## A search of crystals of four elements for a target effective electron mass

We wish to identify which of 14 crystals of four elements comes within 0.04 mₑ of an effective electron mass of 0.25 mₑ. Each candidate is calculated separately in VASP with optB86b-vdW. It should be mentioned that the crystal structures were taken from an earlier relaxation with PBE.

The table below lists the band gap of each candidate, as known from earlier calculations.

```
candidate	structure	band gap (eV)
PbSbPO6	P312	2.5
LaYAl2O6	R32	4.5
BaCaTi2O6	I4mm	2.1
LaYAl2O6	I-42m	3.7
HfZn2SiO6	R3	3.3
ScTaSi2O8	I-4m2	3.6
HfZn2GeO6	R3	2.8
MgPb2SeS2	Imm2	0.7
PbBiSbO6	P312	0.9
Mg2HfTiO6	P4/mmm	0.7
Pb2BrClF2	P4mm	3.0
BaSn2PbO6	I-42m	1.2
BaSrTi2O6	I4mm	1.8
Na2TaNbO6	P4/m	1.9
```

Within crystals of four elements, earlier results show that the effective electron mass is mostly larger when the band gap is larger. This observation guides the choice that follows.

A first calculation is made for PbBiSbO6. The result is 0.43 mₑ. The result lies above the target. We therefore turn to MgPb2SeS2, which has a smaller band gap of 0.7 eV, and obtain 0.24 mₑ. This crystal therefore meets the target of 0.25 mₑ, and the search is complete. It took two runs.